The question was at which strain along [0001] under uniaxial stress the volume per atom of YAl3O6 (R3) would reach 9.68 Å³, within 0.01 Å³. Calculations with HSE06 in the unnamed plane-wave code were used to answer it. Only the settings 0, +0.75, +1.5 and +2.25 % were open to calculation.

A first run was made at +0.75 %. It gave 9.61 Å³. So far the result had been too low. It is known that stretching a crystal usually gives it more volume. The search therefore moved to +2.25 %, and this gave 9.71 Å³. The last two runs, joined by a straight line, pointed to about +1.80 %. The next run was therefore made at +1.5 %, the nearest setting available, and gave 9.66 Å³. The results for +1.5 % and +2.25 %, two neighbouring settings, bracketed the target of 9.68 Å³ without either lying within the tolerance, so no setting was found. The closest result, 9.66 Å³, came from +1.5 %. A linear estimate put the crossing at about +1.80 %.

The runs described above are listed in the table below in the order in which they were carried out.

| strain (%) | volume per atom (Å³) |
|---|---|
| 0.75 | 9.61 |
| 2.25 | 9.71 |
| 1.5 | 9.66 |